This search covers 10 films with (10-10) faces. The goal is an ionisation energy of 6.426 eV, within 0.080 eV. Candidates are calculated one at a time with r2SCAN in the unnamed plane-wave code.

Earlier calculations give the band gap of every candidate. These values are listed below.

```
candidate,crystal structure,film,band gap (eV)
Mg2CdO3(10-10),P-3m1,5.4 Å,0.321
MgZnSe2(10-10),R-3m,7.7 Å,0.778
SrCa2F6(10-10),P-3m1,10.2 Å,6.557
Al3In3SbAs3P2(10-10),P31m,18.6 Å,1.371
CsCaBr3(10-10),P6_3/mmc,6.7 Å,5.062
CdO(10-10),wurtzite,15.7 Å,0.413
AlCuO2(10-10),P6_3/mmc,7.4 Å,1.666
AlGaInAs3(10-10),–,"7 Å, As at the surface",1.264
Mg2SnS3(10-10),P-3m1,9.8 Å,1.343
Mg2TeSe(10-10),–,"7 Å, Se at the surface",2.153
```

For films with (10-10) faces, earlier results link two properties. A larger band gap mostly comes with a higher ionisation energy. We pick candidates with this in mind.

The first candidate is CdO(10-10). Its ionisation energy comes out as 5.670 eV. Too low. We move to a larger band gap and choose AlCuO2(10-10) (1.666 eV). The result is 4.766 eV. With AlCuO2(10-10), the result moved in the wrong direction. The rule of thumb failed here. Other factors besides the band gap must matter. The search goes on. We are below the target. Next is CsCaBr3(10-10), with a larger band gap of 5.062 eV. Its result is 6.426 eV. The search ends with CsCaBr3(10-10). Its value of 6.426 eV meets the target of 6.426 eV. It took three runs.